The question here is which of 11 crystals that contain sulfur has a band gap of 2.128 eV, within 0.090 eV. The band gap is calculated for one candidate at a time with PBE+D3 in GPAW. The geometries entering the workflow had already been relaxed using PBEsol, not the method of the property calculations. The table below gives the mean atomic mass of each candidate, which is available before the search begins.

```
candidate           mean atomic mass (u)
In2S3 (Cc)                          65.2
Cd3Hg2Te4S (Cm)                    128.1
Tl8Te2SeC4S (R3m)                  128.1
Zn4Be2Te2Se3S (Cm)                  67.0
Cd4TeS3 (Cm)                        84.2
Zn6SeS5 (P-4m2)                     52.6
Mg2ZnHgS4 (P4mm)                    55.4
Zn3Hg3SeS5 (P3m1)                   86.4
Ag3PS4 (Pmn2_1)                     60.4
ZnS (wurtzite)                      48.7
In4Se5S (P1)                        88.6
```

The choice is guided by earlier results for crystals that contain sulfur, where the band gap is mostly smaller when the mean atomic mass is higher.

The first calculation, for Zn3Hg3SeS5, yields 0.450 eV.

With the last result too low, ZnS is chosen next for its lower mean atomic mass of 48.7 u. Its calculation gives 2.289 eV.

The linear estimate from the last two results is a mean atomic mass of about 52.0 u. Among those left, Zn6SeS5 lies closest (52.6 u) and gives 1.971 eV.

After three runs, the workflow stops without a crystal that meets the target of 2.128 eV. The results and the search rule both point to a mean atomic mass between 48.7 u and 52.6 u, but no candidate left untried lies there. Of the crystals computed, Zn6SeS5 came nearest, with 1.971 eV.